Exercise: find the biaxial strain in the (100) plane for which the density of Ca2SiO4 (I4/mmm) equals 3.768 g/cm³ to within 0.007 g/cm³. We use HSE06, as implemented in the unnamed plane-wave code. The allowed settings are -1, 0, +1 and +2 %, and no others.

We begin at 0 %. The result is 3.868 g/cm³. We have a value that is too high. It is known that stretching a crystal usually lowers its density. That points the search toward +2 %. With +2 % we obtain 3.767 g/cm³. This lies within the tolerance, so we are done.